**Adjusting share of Rb replaced by W to reach a target maximum zone-centre vibration frequency in Rb (bcc)**

This search looks for the share of Rb replaced by W that brings the maximum zone-centre vibration frequency of Rb (bcc) to 132.20 cm⁻¹ within 7.00 cm⁻¹. All runs use PBEsol in Quantum ESPRESSO. We can run the calculations at 0, 25, 50, 75 and 100 %, and at no other settings.

A first run at 0 % comes out at 46.12 cm⁻¹.

Too low at the extreme setting means the remaining settings are all on one side. The next run uses 25 % and returns 75.99 cm⁻¹.

Using a straight line through the two latest results gives about 72 %, and the run at 75 %, the nearest setting, gives 161.02 cm⁻¹.

From the last two runs, a straight line puts the target at about 58 %. Closest to that is 50 %, with a result of 135.68 cm⁻¹.

With this result inside the tolerance, no further runs are needed.

All of the runs mentioned above appear in the following table, in the order they were carried out.

| share replaced (%) | max. vibration at Γ (cm⁻¹) |
|---|---|
| 0 | 46.12 |
| 25 | 75.99 |
| 75 | 161.02 |
| 50 | 135.68 |